### Finding the biaxial strain in the (001) plane that gives PdPt (P4/mmm) a target mean nearest-neighbour distance

The target here is a mean nearest-neighbour distance of 2.7328 Å for PdPt (P4/mmm), accepted within 0.0030 Å. Runs at different values of the biaxial strain in the (001) plane are calculated with PBEsol in GPAW until one meets it. Runs are available only at the following settings: -1.5, -1, -0.5 and 0 %.

The starting point is 0 %, and the result there is 2.7515 Å. A result that is too high can be corrected with a known relation, namely that stretching a crystal usually moves its atoms apart. Following it, the search continues at -0.5 %, which gives 2.7378 Å. The last step went the right way but not far enough, so the next run is at -1 %, further on. It gives 2.7240 Å. The search ends without a setting inside the tolerance. Between -1 % and -0.5 %, two adjacent settings, the result passes through 2.7328 Å, yet neither run is close enough. The nearer one is -0.5 %, giving 2.7378 Å, and a linear estimate puts the target at roughly -0.68 %.